# Finding a crystal with a given band gap among crystals that contain nitrogen

We search 10 crystals that contain nitrogen for one with a band gap of 2.1 eV. A deviation of up to 0.1 eV is accepted. Each candidate is calculated in turn with PBEsol in GPAW 26.7.0. The structures used here were not relaxed with the same method. Their relaxation had been done with PBE. We know the mean atomic mass of each candidate in advance. The table shows these values.

| candidate | mean atomic mass (u) |
|---|---|
| GaAlN2 (R-3m) | 31.2 |
| Ge2SiN4 (Pm) | 32.8 |
| Ga3InN4 (P3m1) | 47.5 |
| Ta2V3CN4 (P3m1) | 58.3 |
| Y3Sc2GaN6 (P3m1) | 42.5 |
| Zr4HfTa2N7 (C2/m) | 71.7 |
| TiSiN2O (Cc) | 24.0 |
| Ta4NbVC2N4 (P3m1) | 79.0 |
| Al3AsPN (P3m1) | 33.5 |
| Co3N4 (Fd-3m) | 33.3 |

For crystals that contain nitrogen, earlier results link mean atomic mass and band gap. When the mean atomic mass is higher, the band gap is mostly smaller. This guides the search. Al3AsPN is the first candidate. It gives a band gap of 0.0 eV. This result is too low. A crystal with a lower mean atomic mass is tried next. That is TiSiN2O, with a mean atomic mass of 24.0 u. It gives 2.4 eV. A straight line through the last two results puts the target at a mean atomic mass of about 25.2 u. Among the remaining candidates, GaAlN2 comes nearest, at 31.2 u. It gives 2.1 eV. This crystal meets the target within the tolerance. No further candidates are needed.